**Selecting a crystal with a set maximum zone-centre phonon frequency without LO shift from crystals that contain scandium**

Goal: a maximum zone-centre phonon frequency without LO shift of 209.5 cm⁻¹, within 20.0 cm⁻¹, among 13 crystals that contain scandium. One candidate per run, calculated with PBEsol in GPAW.

The following bulk moduli come from earlier calculations on the candidates.

| candidate | structure | bulk modulus (GPa) |
|---|---|---|
| ScIn2N3 | P-3m1 | 192 |
| ScZrTaV | Pmm2 | 117 |
| ScAlN2 | P4/mmm | 228 |
| ScTaSi2O8 | I-4m2 | 231 |
| LuScAl2O6 | P-3m1 | 200 |
| ScTaO4 | Cmmm | 204 |
| LuY2ScO6 | P-6m2 | 157 |
| ScAlIn2N4 | P2/m | 205 |
| ScCuSn | half-Heusler | 95 |
| ScAlO3 | C2/m | 163 |
| Y2ScAlO6 | R-3 | 155 |
| ScPdSb | half-Heusler | 112 |
| ScAlO3 | R3c | 192 |

The choice is guided by earlier results for crystals that contain scandium: a higher bulk modulus there mostly comes with a higher maximum zone-centre phonon frequency without LO shift.

First, ScAlIn2N4 is calculated. Its maximum zone-centre phonon frequency without LO shift is 636.6 cm⁻¹. Too high. A candidate with a lower bulk modulus is next, ScZrTaV (117 GPa), which gives 262.4 cm⁻¹. Linear estimate: bulk modulus of about 105 GPa. Nearest remaining candidate: ScPdSb (112 GPa), giving 219.9 cm⁻¹. The search stops here, since this crystal matches 209.5 cm⁻¹.